The question was at which biaxial strain in the (0001) plane the minimum direct gap of Al2CS (R3m) reaches 1.506 eV, within 0.008 eV. We answered it with PBEsol calculations in ABINIT. Calculations could be set up at -3, -2, -1 and 0 % and at no other settings.

At 0 %, the first calculation gave 1.668 eV. After the first run at the end of the range gave too high a value, the only settings left were on one side of it. We ran −2 % next. The result was 1.569 eV. Drawing a straight line through the last two results put the target near −3.3 %. The closest setting we could use was −3 %. It gave 1.507 eV. The value was within the tolerance, so we stopped after three runs.